Screening crystals of four elements for a wanted density

Goal: among 13 crystals of four elements, find one with a density of 8.7 g/cm³ (tolerance 0.2 g/cm³). Each candidate is calculated separately in GPAW at the MS2 level. Already available for all candidates is the mean atomic mass:

| candidate | mean atomic mass (u) |
|---|---|
| Na2InCuP2 (P-4m2) | 48 |
| Ni3PdSi2Ge2 (Pm) | 60 |
| Ba2NiWO6 (Fm-3m) | 61 |
| ZrNb2PdSi4 (Pm) | 62 |
| Hf2CoPt2Si4 (Imm2) | 102 |
| Ga3InAs2N2 (Pm) | 63 |
| SiGe2SnO8 (P-1) | 35 |
| GaIn2AsP2 (Imm2) | 73 |
| Na2LiInP2 (P-4m2) | 38 |
| MnCu2PbS4 (I-42m) | 65 |
| Mg4TeSeS2 (Cm) | 46 |
| LaCeTa2Se2 (P4mm) | 133 |
| LaCeTa2S2 (P4mm) | 118 |

Earlier results for crystals of four elements show that those with a higher mean atomic mass mostly have a higher density. This guides the choice.

Starting with Na2LiInP2, the density comes out at 3.1 g/cm³. The result is below target. Next comes LaCeTa2S2, whose mean atomic mass is higher at 118 u, and it gives 8.3 g/cm³. On a linear estimate, the required mean atomic mass is about 124 u. The nearest remaining crystal, LaCeTa2Se2 with 133 u, gives 8.7 g/cm³. It meets the target of 8.7 g/cm³. This is the crystal sought.